The task is to identify which of 12 crystals that contain magnesium has an effective electron mass of 0.072 mₑ within 0.010 mₑ. Candidates are calculated one after another with PBE, using VASP.

The candidates are listed below together with their band gap, taken from earlier calculations.

| candidate | band gap (eV) |
|---|---|
| Mg3Ga2N4 (C2/c) | 1.39 |
| Mg2HfTiO6 (Fm-3m) | 1.12 |
| Mg3Cd4Se5S2 (R3m) | 0.89 |
| MgCdSn2O6 (Pmc2_1) | 1.34 |
| Mg2ZnHgTe4 (R3m) | 0.57 |
| Mg4ZnS5 (C2/m) | 1.87 |
| MgZrO3 (I4/mcm) | 2.00 |
| Mg4SiSnO8 (P2/m) | 3.38 |
| Mg3ZnSe4 (Cm) | 2.01 |
| SrMgTaAlO6 (F-43m) | 1.89 |
| Mg2Zn2GeSn3O12 (R3) | 1.95 |
| MgZnCd2Se4 (I-4) | 1.12 |

Among crystals that contain magnesium, earlier results indicate that the effective electron mass is mostly larger where the band gap is larger. This trend was used in selecting candidates.

1. The first candidate is MgZnCd2Se4, for which an effective electron mass of 0.106 mₑ is obtained.
2. Since the value is too high, the search moves to a smaller band gap. For Mg3Cd4Se5S2, with 0.89 eV, 0.135 mₑ is obtained.
3. For Mg3Cd4Se5S2, the deviation from the target increased rather than decreased, indicating that the band gap does not fully account for the result. The search proceeds nonetheless. A crystal with a smaller band gap is required because the result lies above the target. Mg2ZnHgTe4, with a band gap of 0.57 eV, is calculated next and gives 0.074 mₑ.

This is within the tolerance of the target, 0.072 mₑ, and this crystal is therefore identified as the one sought. The search ended after three runs.